Which of the crystals that contain aluminium has the wanted Young's modulus

This entry searches 9 crystals that contain aluminium for a Young's modulus of 394 GPa, within 9 GPa. Each candidate is calculated in turn with r2SCAN in the unnamed plane-wave code.

Below is the formation energy for every candidate. These values were calculated earlier.

| candidate | structure | formation energy (eV/atom) |
|---|---|---|
| AlSb | zinc blende | −0.27 |
| Al4NiRu3 | Im-3m | −0.76 |
| TiAl2Rh | P4/mmm | −0.69 |
| Sc4AlN5 | Immm | −1.97 |
| Al2InCuO4 | P-6m2 | −2.34 |
| AlAs | wurtzite | −0.63 |
| Zn2AlAgTe4 | I-42m | −0.50 |
| AlGa5SbAs5 | P3m1 | −0.41 |
| TiAlRu2 | Heusler | −0.84 |

Earlier data on crystals that contain aluminium link the formation energy to the Young's modulus. A higher formation energy there mostly means a lower Young's modulus. This directs the search.

First candidate: TiAlRu2, with a Young's modulus of 263 GPa. This is too low. A crystal with a lower formation energy is next: Sc4AlN5, with −1.97 eV/atom. It gives 396 GPa. This is within tolerance. The search ends with Sc4AlN5, at 396 GPa, after two runs.